Calculations with PET-OMat-S in UPET are used to search 11 crystals of the CdI2 type for one whose Debye temperature comes to 139.68 K, allowing a deviation of 10.00 K, with one candidate calculated at a time.

The table below gives the mean nearest-neighbour distance of the candidates, taken from earlier calculations.

| candidate | mean nearest-neighbour distance (Å) |
|---|---|
| Co2Cu | 2.44 |
| SrSi2 | 2.68 |
| Mg2Co | 2.64 |
| Ta2Ag | 2.66 |
| LiAu2 | 2.70 |
| LiCu2 | 2.57 |
| CoCu2 | 2.51 |
| TaRe2 | 2.72 |
| Ta2B | 2.26 |
| LiAg2 | 2.77 |
| Ag2Cl | 2.79 |

For crystals of the CdI2 type, earlier results indicate that a larger mean nearest-neighbour distance mostly comes with a lower Debye temperature. This relation is used to direct the search.

The first candidate is LiAu2, and its Debye temperature is calculated to be 150.28 K.

The result is too high, so a candidate with a larger mean nearest-neighbour distance is needed, and TaRe2, at 2.72 Å, gives 331.56 K.

The outcome for TaRe2 goes against the rule of thumb, since it lies further from the target, and so the mean nearest-neighbour distance cannot be all that matters. The search carries on. Because the value exceeds the target, Ag2Cl is tried next, since its mean nearest-neighbour distance of 2.79 Å is larger. It returns 145.92 K.

This crystal is therefore the one that was sought, and the search ends here.